# Finding a target minimum direct gap among crystals that contain selenium

Here we have 11 crystals that contain selenium. We want one whose minimum direct gap is 0.8 eV, give or take 0.1 eV. The runs use SOGGA in VASP, one candidate at a time. Earlier calculations give the formation energy of each candidate. The table below lists them.

| candidate | formation energy (eV/atom) |
|---|---|
| In4SeC2S (I-4) | 0.2143 |
| Zn2BeSeS2 (I-4m2) | -0.7632 |
| Zn3CdSeS3 (R3m) | -0.6730 |
| Mg2AlCuSe4 (I-42m) | -0.8233 |
| Zn3HgSeS3 (R3m) | -0.5733 |
| Al4SeC2S (I-4) | -0.4095 |
| Zn2CdSeS2 (I-4m2) | -0.6468 |
| MgZn2SeS2 (I-4m2) | -0.8964 |
| CaCu2GeSe4 (I-42m) | -0.5662 |
| Zn3BeSeS3 (R3m) | -0.7702 |
| MgZn3SeS3 (R3m) | -0.8546 |

Earlier results hold a useful hint for crystals that contain selenium. Those with a higher formation energy tend to have a smaller minimum direct gap. So the formation energy guides the search.

First we calculate Mg2AlCuSe4. Its minimum direct gap is 1.4 eV. The value is above the target. Next comes CaCu2GeSe4, whose formation energy is higher at -0.5662 eV/atom. The result is 0.8 eV. This crystal meets the target of 0.8 eV. The search ends after two runs.